# Which of the films with (101) faces has the wanted work function

Which of 10 films with (101) faces has a work function of 4.10 eV, within 0.02 eV? To find out, we calculate the work function with PBEsol in VASP 6.6.1 for one candidate after another. Earlier calculations provide the mean nearest-neighbour distance for all candidates. They are collected here.

```
candidate	crystal structure	film	mean nearest-neighbour distance (Å)
Fe2B(101)	I4/mcm	4.8 Å	2.041
TlNi2SO(101)	–	7 Å, O at the surface	2.125
RhPb2(101)	I4/mcm	4.4 Å	2.739
Pd3Pt2Ru(101)	–	14 Å, Ru at the surface	2.668
FeSn2(101)	I4/mcm	6.1 Å	2.583
Zn2Hg3(101)	–	12 Å, Zn at the surface	2.914
YTi2S4I(101)	P4/mmm	4.1 Å	2.393
Sn(101)	I4_1/amd	22.7 Å	2.954
Ta2Co(101)	I4/mcm	7.6 Å	2.466
VSb2(101)	I4/mcm	4.2 Å	2.526
```

We rely on a trend seen in earlier results for films with (101) faces. Those with a larger mean nearest-neighbour distance mostly have a smaller work function.

First we calculate Pd3Pt2Ru(101), which gives 5.33 eV.

Since the result exceeds the target, the next choice is Zn2Hg3(101), whose mean nearest-neighbour distance of 2.914 Å is larger. It yields 4.37 eV.

The result lies above the target, so the search moves to a larger mean nearest-neighbour distance. Sn(101), at 2.954 Å, gives 4.11 eV.

The search therefore ends with this crystal.